### Which of the crystals that contain oxygen has the wanted volume per atom

Using PBE in VASP 6.6.1, we calculate the volume per atom of 15 crystals that contain oxygen one at a time until one reaches 14.68 Å³, within 0.20 Å³. The mean atomic mass is already known for every candidate and is listed below:

| candidate | mean atomic mass (u) |
|---|---|
| La3TiAl2O9 (P4/mmm) | 44.2 |
| ScBiO3 (Pmm2) | 60.4 |
| LiYTeO (P3m1) | 59.9 |
| KLaHfTiO6 (F-43m) | 50.0 |
| HfO2 (rutile) | 70.2 |
| LaAl2GaO6 (R3) | 35.9 |
| BaSrZrHfO6 (F-43m) | 59.1 |
| MgZn2CdO4 (P1) | 41.4 |
| GaInO3 (R3c) | 46.5 |
| HfMnO3 (R-3) | 56.3 |
| Ca2SnPbO6 (C2/m) | 50.2 |
| LiInO2 (Cmmm) | 38.4 |
| Ba4ZrHf3S2O10 (P4mm) | 70.0 |
| LaBiO3 (R3c) | 79.2 |
| Sc2SO2 (I4/mmm) | 30.8 |

Since earlier results for crystals that contain oxygen show that a higher mean atomic mass mostly comes with a larger volume per atom, we choose the next candidate with this in mind.

The first candidate is Ba4ZrHf3S2O10, whose volume per atom comes out at 16.60 Å³. Since the result is above the target, we turn to a crystal with a lower mean atomic mass, namely ScBiO3 (60.4 u). It gives 15.35 Å³. A linear estimate based on the last two results gives a mean atomic mass of about 55.3 u, and HfMnO3, with 56.3 u, is closest among the remaining candidates. Its result is 12.30 Å³. As this falls short, the next choice is LiYTeO, whose mean atomic mass of 59.9 u is higher, and its result is 21.53 Å³. The linear estimate from the last two results is a mean atomic mass of roughly 57.2 u. Among those left, BaSrZrHfO6, at 59.1 u, is nearest, and its calculation gives 14.65 Å³. We have therefore found the crystal in question and can stop here.